The goal is to find the pressure that brings the band gap of Al2InF9 (P4/mmm) to 4.544 eV, with a tolerance of 0.030 eV. Each run is a PBEsol calculation in VASP 6.6.1. In this exercise, calculations are limited to 0, 1.5, 3 and 6 GPa.

The calculation at 0 GPa comes out at 4.455 eV.

Our first run sat at the end of the range of settings, and its value came out too low. Only settings on one side remain, so we try 1.5 GPa next, which gives 4.604 eV.

The target of 4.544 eV sits between the results for 0 GPa and 1.5 GPa, but no setting lies between these two, and neither result is within the tolerance. The closest is 1.5 GPa, with 4.604 eV. A straight line through both results hits the target at about 0.9 GPa.